Which of the 14 crystals of space group Amm2 reaches a mean nearest-neighbour distance of 3.0203 Å, within 0.0400 Å? The candidates are calculated in turn with PET-OMat-S, using UPET 0.3.1.

Each candidate's mean atomic mass is available beforehand and is shown in the table.

| candidate | mean atomic mass (u) |
|---|---|
| Hf2NbGeO8 | 54.2 |
| Sr4In2PN | 78.1 |
| InSb3Se2O4 | 70.2 |
| GaCu2Ag4Sn | 93.4 |
| CoPd5Ge3 | 89.9 |
| CrW2CN2 | 76.6 |
| Ba3Mg2Hf3Sb10 | 123.0 |
| Ca2CdPd | 74.7 |
| Al4SbAs3 | 56.8 |
| Ni2CuAg | 72.2 |
| Al4AsPN2 | 30.2 |
| LiNi2Ag3H4 | 45.2 |
| TiCoSi4 | 36.5 |
| Co3Pd2RuSi3 | 63.9 |

Earlier results for crystals of space group Amm2 show that those with a higher mean atomic mass mostly have a larger mean nearest-neighbour distance. This guides the choice of the next candidate.

Starting with Sr4In2PN, the mean nearest-neighbour distance is found to be 2.8480 Å.

The result falls short of the target. The next candidate therefore has a higher mean atomic mass: CoPd5Ge3 (89.9 u), which gives 2.4611 Å.

This departs from the rule of thumb: CoPd5Ge3 lies further from the target. The mean atomic mass is thus not the only factor, and the search proceeds. Since the value lies below the target, Ba3Mg2Hf3Sb10 follows, with its higher mean atomic mass of 123.0 u. It yields 3.0125 Å.

The result falls within the tolerance, and the search among the crystals stops here after three runs.